Search for a target elastic constant C33 among crystals of space group P6/mmm that contain cobalt

The question considered is which of 12 crystals of space group P6/mmm that contain cobalt reaches an elastic constant C33 of 202 GPa, with a tolerance of 10 GPa. The elastic constant C33 is computed candidate by candidate, with PET-OMat-S in UPET. The table below lists, for each candidate, the formation energy obtained in earlier calculations.

| candidate | formation energy (eV/atom) |
|---|---|
| MgCo6Sn6 | -0.0422 |
| YCo6Ge6 | -0.3445 |
| ScCo3P2 | -0.7482 |
| MgCo6Si6 | -0.4473 |
| EuCo3Ag2 | 0.1708 |
| MgGa6Co6 | -0.2013 |
| ZnCo | 0.0828 |
| CeCo3Ag2 | 0.1386 |
| KCo2Hg9 | 0.1356 |
| LuCo3Ag2 | 0.0887 |
| VCo6Ge6 | -0.2044 |
| Co6MoSi6 | -0.4613 |

Among crystals of space group P6/mmm that contain cobalt, a higher formation energy has mostly gone with a lower elastic constant C33 in earlier results, and the search uses this as a guide.

The first calculation, for Co6MoSi6, yields 496 GPa. The value is above the target. Next comes a crystal with a higher formation energy: EuCo3Ag2, at 0.1708 eV/atom. Its result is 189 GPa. A straight line through the last two results puts the target at a formation energy of about 0.1440 eV/atom. Of the remaining candidates, CeCo3Ag2 comes nearest (0.1386 eV/atom) and gives 212 GPa. This value lies within the tolerance, which identifies the crystal sought. The search stops after three runs.